At which biaxial strain in the (001) plane does the density of Ga2InSb3 (Imm2) reach 5.575 g/cm³, give or take 0.010 g/cm³? Calculations with PBE+D3(BJ) in CP2K can answer that. Results can be obtained for -2, -1, 0, +1 and +2 % and nothing in between.

The search opens at 0 %, with a result of 5.512 g/cm³. Physics gives a clear hint here, since stretching a crystal usually lowers its density. As the value so far is too low, the next step is -2 %, which yields 5.628 g/cm³. The linear estimate from the last two runs is about -1.1 %. The nearest setting to that is -1 %, and the run there gives 5.568 g/cm³. That is within the tolerance, so the search ends here after three runs.